Required share of Sn replaced by Al for a given lattice parameter a of Sn (I4_1/amd)

For Sn (I4_1/amd) I looked for the share of Sn replaced by Al that gives a lattice parameter a of 5.8592 Å, accepting a deviation of up to 0.0030 Å. The calculations were done with PBEsol in SIESTA. My runs are limited to 0, 3.12, 6.25 and 12.5 %.

The first run, at 3.12 %, gives 5.8461 Å. That is too low, and one run does not tell me which direction to go, so I tried 6.25 % next. It gives 5.8229 Å. A straight line through the last two runs reaches the target at about 1.4 %. The nearest available setting is 0 %, which gives 5.8597 Å. This is close enough to the target of 5.8592 Å, and the search ends after three runs.